### Dependence of the lattice parameter a of GaInSb2 (R3m) on pressure, with a search for a set value

The aim is to find the pressure that brings the lattice parameter a of GaInSb2 (R3m) to 4.439 Å within 0.006 Å, using PBEsol calculations performed in the unnamed plane-wave code. The available runs are restricted to the settings 0, 1, 2 and 4 GPa.

The initial run is made at 0 GPa and gives 4.467 Å. The last value was too high. Because pressure usually shortens the lattice parameters, the search continued at 1 GPa, where the value is 4.435 Å. At 1 GPa the result is 4.435 Å, which meets the target of 4.439 Å. The search took two runs.